The target is a band gap of 5.77 eV, with a tolerance of 0.10 eV, among 11 crystals of space group Cm. Each candidate is calculated separately with mBJ in VASP. All geometries come from an earlier relaxation with r2SCAN. Every candidate has a known mean atomic mass, shown in the following table.

```json
[
  {"candidate": "In2Cd3SnO8", "mean atomic mass (u)": 58.1},
  {"candidate": "Al3GaIn2Sb6", "mean atomic mass (u)": 92.6},
  {"candidate": "TaNbAsP", "mean atomic mass (u)": 94.9},
  {"candidate": "Sn7Te3Se3S", "mean atomic mass (u)": 105.9},
  {"candidate": "Sc2HfGeO7", "mean atomic mass (u)": 41.2},
  {"candidate": "GaIn5Sb3As3", "mean atomic mass (u)": 102.8},
  {"candidate": "Si5Ge5Sn2", "mean atomic mass (u)": 61.7},
  {"candidate": "Zn5CdTe6", "mean atomic mass (u)": 100.4},
  {"candidate": "MgZn6CdO8", "mean atomic mass (u)": 41.1},
  {"candidate": "Zn3Cd2SeS4", "mean atomic mass (u)": 62.8},
  {"candidate": "AlGa2Sb3", "mean atomic mass (u)": 88.6}
]
```

Among crystals of space group Cm, a higher mean atomic mass has mostly gone with a smaller band gap in earlier results, so the next candidate is chosen accordingly. I started with Zn5CdTe6 and got a band gap of 2.24 eV. Since the value falls short, a candidate with a lower mean atomic mass comes next. That is Sc2HfGeO7 (41.2 u), which gives 5.71 eV. The value is acceptably close to 5.77 eV, which makes this crystal the answer.